Among 8 crystals that contain lithium, the aim is to find a crystal with a Young's modulus of 32.1 GPa, within 3.0 GPa. Each candidate is calculated in turn, using PBE in VASP 6.6.1. As a starting point, the workflow draws on earlier calculations of the mean nearest-neighbour distance, listed here for every candidate.

<table>
<tr><th>candidate</th><th>structure</th><th>mean nearest-neighbour distance (Å)</th></tr>
<tr><td>Li2CdSiSe4</td><td>I-4</td><td>2.4221</td></tr>
<tr><td>Li2HfN2</td><td>P-3m1</td><td>2.1047</td></tr>
<tr><td>LiPbI3</td><td>cubic perovskite</td><td>3.4352</td></tr>
<tr><td>NaLiSe</td><td>half-Heusler</td><td>2.8115</td></tr>
<tr><td>LiBeSb</td><td>P6_3/mmc</td><td>2.6214</td></tr>
<tr><td>LiZn5</td><td>P-62m</td><td>2.7005</td></tr>
<tr><td>Na2LiAlF6</td><td>Fm-3m</td><td>2.0139</td></tr>
<tr><td>Li3NO4</td><td>Pnma</td><td>1.5807</td></tr>
</table>

Earlier results for crystals that contain lithium indicate that a larger mean nearest-neighbour distance mostly goes with a lower Young's modulus, and the workflow uses this to choose among the candidates. For LiZn5, the first crystal calculated, the Young's modulus is 86.1 GPa. With the last result too high, NaLiSe is chosen next for its larger mean nearest-neighbour distance of 2.8115 Å. Its calculation gives 30.2 GPa. The result matches the target of 32.1 GPa within the tolerance, so the search stops with this crystal.